This search looked for the biaxial strain in the (001) plane that brought the Fermi velocity of TiN (rock salt) to 7.13 ×10⁵ m/s, within 0.02 ×10⁵ m/s, using PBEsol calculations in VASP. The calculations could be set up only at the following settings: -1.5, -0.75, 0, +0.75 and +1.5 %.

At -0.75 %, the first result was 7.35 ×10⁵ m/s. The result lay above the target, and a second point was needed to find the direction. At 0 % the value was 7.27 ×10⁵ m/s. From the last two runs, a linear estimate placed the target near +1.31 %. The closest setting that could be used was +1.5 %, where the value was 7.07 ×10⁵ m/s. A straight line through the last two runs reached the target at about +1.05 %. The nearest available setting was +0.75 %, which gave 7.17 ×10⁵ m/s. The search ended without a match. Settings +0.75 % and +1.5 % are neighbours, and their results bracketed 7.13 ×10⁵ m/s, yet both fell outside the tolerance. +0.75 % came closest at 7.17 ×10⁵ m/s, and linear interpolation placed the target near +1.05 %.

The table below lists all runs described above, in the order in which they were made.

```
strain (%)  mean Fermi velocity (×10⁵ m/s)
-0.75                                 7.35
0                                     7.27
1.5                                   7.07
0.75                                  7.17
```